We look among 10 crystals of four elements for one whose Young's modulus is 166.54 GPa, to within 5.00 GPa. Each candidate is calculated separately with PET-OMat-S in UPET.

Known volumes per atom of the candidates, from earlier calculations:

```
candidate     structure  volume per atom (Å³)
MgCdCuO3           Cmcm                12.659
Al2GaIn3N6           Cm                13.465
Na2CoNiAs2        P-4m2                18.109
Fe3CoCuPd          Amm2                12.310
AlGa2PN2           P3m1                14.309
Zr2Nb2WC5          R-3m                11.826
AlBBiAs             R3m                22.642
Ca2ZnGe3H2           Pm                17.823
MnCrCoRh         P4/nmm                12.866
Ni2PdRu2Si10        R3m                14.679
```

Earlier results for crystals of four elements show that those with a larger volume per atom mostly have a lower Young's modulus. That guides the choice here.

We start with Zr2Nb2WC5, which gives 404.50 GPa.

Above target. Next is Na2CoNiAs2, with a larger volume per atom of 18.109 Å³. Result: 55.86 GPa.

Since that is too low, we pick a crystal with a smaller volume per atom, namely AlGa2PN2 at 14.309 Å³. It gives 167.88 GPa.

That matches the target of 166.54 GPa, so this crystal is the one, found after three runs.